Using PBE in VASP, we calculated the maximum atomic spin moment of one candidate at a time, looking among 10 crystals of space group I4/mmm that contain platinum for a value of 2.8 μB within 0.1 μB. Before the search, we gathered the mean nearest-neighbour distance of each candidate from earlier calculations:

```
candidate  mean nearest-neighbour distance (Å)
Mn2NiPt                                 2.6381
Mn2Co3Pt2                               2.4952
Ni3Pt2                                  2.5320
Fe2Cu3Pt2                               2.5729
Co3Cu2Pt2                               2.5410
Fe2Pt3                                  2.6697
MnPt4                                   2.7337
Al2Co2Pt                                2.5110
Fe3Pt2                                  2.5286
MnFe3Pt4                                2.7004
```

The choice was guided by earlier results for crystals of space group I4/mmm that contain platinum: among them, a larger mean nearest-neighbour distance mostly came with a larger maximum atomic spin moment.

The search started with Mn2Co3Pt2. Its maximum atomic spin moment was 1.7 μB. The last value fell short of the target, so Fe2Cu3Pt2, with its larger mean nearest-neighbour distance of 2.5729 Å, was calculated next, giving 2.8 μB. The result was within the tolerance of the target, which identified this crystal as the one sought.